**Choice of the pressure for a given volume per atom of GeTe (R3m)**

This section finds the pressure that gives GeTe (R3m) a volume per atom of 27.2 Å³. The tolerance is 0.1 Å³. PBE calculations in GPAW 26.7.0 are used. Only the settings 0, 0.5, 1 and 2 GPa can be used.

The first run, at 0 GPa, gives 28.0 Å³. So far the value is too high. We know that pressure lowers the volume per atom. The search therefore moves to 0.5 GPa and obtains 27.5 Å³.

Drawing a straight line through the last two results gives about 0.80 GPa. At 1 GPa, the nearest setting, the result is 27.2 Å³. The target is met within the tolerance, and the search is complete.